The aim is to find the biaxial strain in the (0001) plane at which TaNb2N3 (P-6m2) has a volume per atom of 10.2 Å³, within 0.1 Å³. The runs were made with PBEsol in VASP. The choice is limited to -3, -1.5, 0, +1.5 and +3 %, since these are the only settings at which runs can be made.

The result of the first run, at 0 %, is 10.6 Å³. It is known that stretching a crystal usually gives it more volume. As the value obtained so far is too high, the search moves to -3 %, and the result there is 10.1 Å³. The result lies within the tolerance, and the search stops here.